Finding the biaxial strain in the (001) plane that gives TiGeSnC (Pmm2) a set volume per atom

Find, with PET-OMAD-S in UPET 0.3.1, the biaxial strain in the (001) plane that gives TiGeSnC (Pmm2) a volume per atom of 19.10 Å³ within 0.01 Å³. The search is restricted to the settings -1, -0.5, 0, +0.5 and +1 %.

Start at 0 %, which gives 19.03 Å³. Value too low. Since stretching a crystal usually gives it more volume, next: +0.5 %, giving 19.10 Å³. The result is close enough to 19.10 Å³, so the search is complete after two runs.